Determination of the biaxial strain in the (001) plane at which GaCuSe2 (I-42d) attains a specified mean nearest-neighbour distance

Calculations with MACE-MPA-0, carried out in MACE, were used to determine the biaxial strain in the (001) plane at which the mean nearest-neighbour distance of GaCuSe2 (I-42d) equals 2.451 Å within 0.001 Å. The search is restricted to the computed settings, namely -1.2, 0, +1.2 and +2.4 %.

At −1.2 %, the initial calculation yields 2.434 Å. As stretching a crystal usually moves its atoms apart, and the value obtained so far was too low, the search continued with 0 %. The result was 2.443 Å. A linear estimate from the last two results places the target near +1.1 %. The closest setting, +1.2 %, gives 2.451 Å. This value lies within the tolerance of the target, and the search stops after three runs.

A complete list of the runs described above follows, arranged in the order of execution.

| strain (%) | mean nearest-neighbour distance (Å) |
|---|---|
| −1.2 | 2.434 |
| 0 | 2.443 |
| 1.2 | 2.451 |